Calculations with r2SCAN in VASP 6.6.1 are used to find the biaxial strain in the (001) plane at which the mean nearest-neighbour distance of Ti4CN3 (Cmmm) is 2.0928 Å, within 0.0040 Å. The set of settings at which runs are possible is limited to -2, -1, 0, +1 and +2 %.

The first run, at +1 %, gives 2.1298 Å.

The current value is too high. It is known that stretching a crystal usually moves its atoms apart. The search therefore moves to −1 %, which yields 2.1057 Å.

The straight line through the two most recent results meets the target at roughly −2.1 %. At −2 %, the nearest setting that can be used, the calculation gives 2.0856 Å.

The available settings do not include one that reaches 2.0928 Å within the tolerance. The results for the neighbouring settings −2 % and −1 % lie on either side of it, with −2 % the closer at 2.0856 Å. Linear interpolation between these results gives about −1.6 %.